## Finding the right mean nearest-neighbour distance among crystals of three elements

Here the search runs over 10 crystals of three elements: the aim is a mean nearest-neighbour distance of 1.6727 Å, within 0.0400 Å, and each candidate is calculated on its own with PBE in ABINIT 10.8.3.

Each candidate comes with a known mean atomic mass, listed here:

| candidate | structure | mean atomic mass (u) |
|---|---|---|
| ZrCoBi | half-Heusler | 119.7 |
| Ga2SbP | P-4m2 | 73.0 |
| AlGaBi2 | P-4m2 | 128.7 |
| AlAuO2 | R-3m | 64.0 |
| Co2RhW | P4/mmm | 101.2 |
| AlAgO2 | R-3m | 41.7 |
| LiNbO3 | C2/c | 29.6 |
| NaYO2 | R-3m | 36.0 |
| TiC2O6 | C222 | 18.7 |
| ZnHg3Te4 | P-43m | 147.2 |

The choice is guided by what earlier results show for crystals of three elements: those with a higher mean atomic mass mostly also have a larger mean nearest-neighbour distance.

The first candidate is TiC2O6, with a mean nearest-neighbour distance of 1.4257 Å.

The last result is too low. Going to a higher mean atomic mass means AlAgO2, with 41.7 u, and its result is 1.9856 Å.

A straight line through the last two points suggests a mean atomic mass near 28.8 u. Of those left, LiNbO3 (29.6 u) comes closest, and yields 1.9445 Å.

That brings the search to a close, empty-handed. Both the rule used to pick candidates and the results in hand indicate that the crystal sought would have a mean atomic mass in the range from 18.7 u to 29.6 u. There is, though, no candidate yet to be tried within that range. Across all three runs, the nearest figure was 1.4257 Å, for TiC2O6.